## Finding the pressure that gives Al3Cu2Rh (Fmm2) the wanted lattice parameter a

Here the target is a lattice parameter a of 4.67 Å for Al3Cu2Rh (Fmm2), within 0.01 Å, and the quantity we vary is the pressure. Calculations are done with PET-OMat-S in UPET 0.3.1. Keep in mind that calculations are available only at 0, 2.5, 5 and 10 GPa, so the answer has to be one of these settings.

At 0 GPa, the first calculation yields 4.70 Å.

So far the result is too high. Recall that pressure usually shortens the lattice parameters. Following that, we try 5 GPa next and obtain 4.64 Å.

Drawing a straight line through the last two results, we expect the target at about 2.5 GPa. The nearest setting we can use is 2.5 GPa, and it gives 4.67 Å.

The target is met within the tolerance, and the search is complete.